The aim is to find the strain along [100] under uniaxial stress at which the band gap of Si3GeO8 (Pmmm) reaches 6.570 eV, within 0.010 eV. Calculations with GLLB-SC in GPAW 26.7.0 are used to answer this. Before these calculations, the structures were relaxed with a different method, r2SCAN. At settings other than 0, +0.5, +1 and +1.5 %, no runs could be done.

The search begins at 0 %, and the result there is 6.603 eV. With the first run at the limit of the range and its value too high, only the settings on the far side were left to try. +1 % came next and gave 6.482 eV. A straight line through the last two runs reaches the target at about +0.27 %. The nearest available setting is +0.5 %, which gives 6.544 eV. The search ended without a match. Between the adjacent settings 0 % and +0.5 % the result passes 6.570 eV, but neither setting is within the tolerance. The best is +0.5 %, with 6.544 eV, and a straight line between the two points reaches the target at about +0.28 %.